# A search over crystals of three elements for a chosen value of band gap

Our task is to find, among 12 crystals of three elements, a crystal whose band gap is 2.886 eV, within 0.100 eV. Each candidate is calculated in turn with LDA, using CP2K 2026.2. We did not relax the structures with the same method: that step had already been done with HSE06.

Each candidate's mean atomic mass is already available. The table below collects these values.

| candidate | structure | mean atomic mass (u) |
|---|---|---|
| MgHgTe2 | I-42d | 120.0 |
| AlAgS2 | P3m1 | 49.7 |
| Ga2AsP | P2_1/m | 61.3 |
| LaBiO4 | C2/c | 68.6 |
| Zn2HgTe3 | P1 | 119.0 |
| GaAgO2 | R-3m | 52.4 |
| Zn2HgS3 | P1 | 71.3 |
| Zn2HgSe3 | P1 | 94.7 |
| SnPb3O6 | R-3 | 83.6 |
| MgCN2 | R-3m | 16.1 |
| ScGaO3 | Pmn2_1 | 32.5 |
| MgSiAs2 | I-42d | 50.6 |

For crystals of three elements, earlier results suggest that mean atomic mass and band gap mostly move in opposite directions. A candidate with a higher mean atomic mass is therefore likely to have a smaller band gap, and we choose accordingly.

Our first candidate, MgCN2, has a band gap of 3.815 eV. The result is above the target. We therefore try AlAgS2, with a higher mean atomic mass of 49.7 u, and obtain 1.535 eV. A straight line through the last two results puts the target at a mean atomic mass of about 29.8 u. Among the crystals left, ScGaO3 comes nearest, with 32.5 u, and it gives 2.911 eV. This value is within the tolerance, so this crystal is the one we wanted.